**Pressure as a control of the minimum direct gap in AlGa3P4 (R3m)**

For AlGa3P4 (R3m), we seek the pressure giving a minimum direct gap of 1.70 eV, with a tolerance of 0.01 eV, from PBE+D3(BJ) calculations carried out in CP2K. The crystal structures had been relaxed with PBE before these calculations. Calculations are available only at 0, 1.5, 3, 4.5 and 6 GPa.

Starting at 0 GPa, we obtain 1.64 eV.
Starting from an extreme setting, the first run fell short of the target. With one side of the range excluded, 1.5 GPa was chosen next and gave 1.70 eV.
The result meets the target of 1.70 eV within the tolerance, ending the search after two runs.